A search among crystals that contain aluminium for a chosen bulk modulus

I sought, among 9 crystals that contain aluminium, a crystal with a bulk modulus of 197.9 GPa within 5.0 GPa. The bulk modulus was computed with PET-OMat-S in UPET, one candidate at a time.

From earlier calculations, the formation energy of each candidate is already known. I list these values in the following table.

| candidate | structure | formation energy (eV/atom) |
|---|---|---|
| Al3Ga2Sb2As3 | R3m | −0.260 |
| Al3PtRu2 | Cmmm | −0.856 |
| Al2In6PN7 | Cm | −0.182 |
| Al2Ga2PN3 | P3m1 | −0.695 |
| YAlIn2N4 | C2/m | −0.501 |
| AlGa2InSb4 | Cm | −0.124 |
| Al6Co2Ni3Cu | Cm | −0.553 |
| Sc3Al3GaIn4BN12 | P3 | −0.772 |
| AlIn3BiAs3 | Amm2 | −0.141 |

Earlier results for crystals that contain aluminium show that those with a higher formation energy mostly have a lower bulk modulus. I use this to guide the choice of the next candidate.

The first candidate is Al2Ga2PN3, with a bulk modulus of 137.0 GPa. This is too low, so I turned to a crystal with a lower formation energy: Al3PtRu2, whose formation energy is −0.856 eV/atom. It gives 194.6 GPa. This is the crystal I was looking for, so the search ends here, after two runs.